The 9 candidates are crystals that contain vanadium, and the aim is an elastic constant C44 of 112 GPa within 10 GPa. Calculations use LDA in SIESTA, one candidate per run. Earlier calculations give the following values of formation energy for the candidates.

```
candidate     structure  formation energy (eV/atom)
VCoSi      half-Heusler                      -0.649
VFeSb      half-Heusler                      -0.217
TaVN2             P-3m1                      -1.659
VIrSi      half-Heusler                      -0.605
NbVN2             P-3m1                      -1.669
VWN2              P-3m1                      -1.355
VGe2Sb              R3m                       0.204
TiVN2             P-3m1                      -1.921
Sr2VAlO6          Fm-3m                      -3.383
```

Among crystals that contain vanadium, a higher formation energy has mostly gone with a lower elastic constant C44 in earlier results. The choice is guided by this.

The search starts with Sr2VAlO6, for which an elastic constant C44 of 149 GPa is obtained. The result is too high, so a crystal with a higher formation energy is taken next: TiVN2, with -1.921 eV/atom. It gives 228 GPa. The rule of thumb fails for TiVN2: its result lies further from the target. The formation energy therefore does not decide alone. More candidates follow. To bring the result down, VIrSi is calculated next, with a higher formation energy of -0.605 eV/atom. It gives 98 GPa. The last two results, joined by a straight line, point to a formation energy of about -0.747 eV/atom. Nearest among those left is VCoSi (-0.649 eV/atom), which gives 113 GPa. This crystal meets the target. The search was completed in four runs.